# Searching among crystals of two elements for a target maximum zone-centre phonon frequency without LO shift

The target is a maximum zone-centre phonon frequency without LO shift of 907 cm⁻¹, within 30 cm⁻¹, among 12 crystals of two elements. Calculations with LDA in the unnamed code were done for one candidate at a time.

The table below lists the mean nearest-neighbour distance of each candidate, taken from earlier calculations.

```
candidate          mean nearest-neighbour distance (Å)
Mg2C3 (Pnnm)                                      1.66
Ge3Sn (P3m1)                                      2.50
Ta2W (CdI2 type)                                  2.76
CeO2 (fluorite)                                   2.32
SiGe3 (C2/m)                                      2.39
SnC (zinc blende)                                 2.16
Ge3N4 (P31c)                                      1.82
YZn (CsCl type)                                   3.01
ZrC (rock salt)                                   2.32
NbS (NiAs type)                                   2.49
GeC (zinc blende)                                 1.96
Si11Sn (R3)                                       2.35
```

The choice of candidates was guided by earlier results for crystals of two elements, in which a larger mean nearest-neighbour distance is mostly accompanied by a lower maximum zone-centre phonon frequency without LO shift.

The calculation for ZrC, the first candidate, gives 449 cm⁻¹. The result falls short of the target, so GeC was chosen for its smaller mean nearest-neighbour distance (1.96 Å). It gives 674 cm⁻¹. Since the result is too low, I moved to Ge3N4, whose mean nearest-neighbour distance is smaller at 1.82 Å, and this gives 897 cm⁻¹. This lies close enough to the target of 907 cm⁻¹, so the search ended with this crystal after three runs.